A substitution energy of −0.773 eV, within 0.070 eV, is the target of this search among 15 hafnium-doped crystals. For each candidate, the substitution energy is obtained from a separate MACE-MPA-0 calculation in MACE 0.3.16. The distance to the site's neighbours of each candidate, known from earlier calculations, is listed below.

| candidate | crystal structure | defect | mean distance to neighbours (Å) |
|---|---|---|---|
| Y3ScO6 | R3 | Hf-doped, cell of 30 atoms | 2.1327 |
| AcN | wurtzite | Hf-doped, cell of 36 atoms | 2.1162 |
| NbN | NiAs type | Hf-doped, cell of 36 atoms | 2.2214 |
| TaNbC | P3m1 | Hf-doped, cell of 27 atoms | 2.2388 |
| TaNbMo2P4 | Amm2 | Hf-doped, cell of 24 atoms | 2.5431 |
| Zr4AlPb | P-6m2 | Hf-doped, cell of 36 atoms | 3.1131 |
| ZrN | rock salt | Hf-doped, cell of 32 atoms | 2.2549 |
| Zr2Si | I4/mcm | Hf-doped, cell of 24 atoms | 3.2034 |
| TiTaC2 | P4/mmm | Hf-doped, cell of 32 atoms | 2.2525 |
| TiTaSi2 | Immm | Hf-doped, cell of 32 atoms | 2.8740 |
| TaWMo2 | Heusler | Hf-doped, cell of 32 atoms | 2.8311 |
| MoN | P6_3/mmc | Hf-doped, cell of 72 atoms | 2.2220 |
| TiAl6W | P4/mmm | Hf-doped, cell of 32 atoms | 2.8145 |
| ZrTi2N3 | P-3m1 | Hf-doped, cell of 24 atoms | 2.2289 |
| La2Zr2O7 | Fd-3m | Hf-doped, cell of 44 atoms | 2.0984 |

Candidates are selected using a trend found in earlier results for hafnium-doped crystals: those with a larger distance to the site's neighbours mostly have a higher substitution energy.

For Hf-doped ZrN, the first candidate, the calculated substitution energy is −0.193 eV. This result is above the target, so a crystal with a smaller distance to the site's neighbours is taken next: Hf-doped La2Zr2O7, whose distance to the site's neighbours is 2.0984 Å. It gives −0.737 eV. With this result inside the tolerance, the crystal is identified as the one sought, after two runs.